We run CP2K 2026.2 with LDA on TiSi (Cmmm) and change the pressure until the maximum zone-centre phonon frequency without LO shift lands on 398 cm⁻¹, within 1 cm⁻¹. The runs are limited to 0, 2.5, 5 and 7.5 GPa, and nothing in between.

At 0 GPa, our first calculation gives 370 cm⁻¹. Starting at an end of the range, we get a value that is too low. That leaves one direction to search in. 5 GPa comes next and gives 389 cm⁻¹. We take a linear estimate through the last two runs: about 7.4 GPa. The nearest available setting, 7.5 GPa, gives 398 cm⁻¹. We now hit 398 cm⁻¹ within the tolerance, which finishes the search after three runs.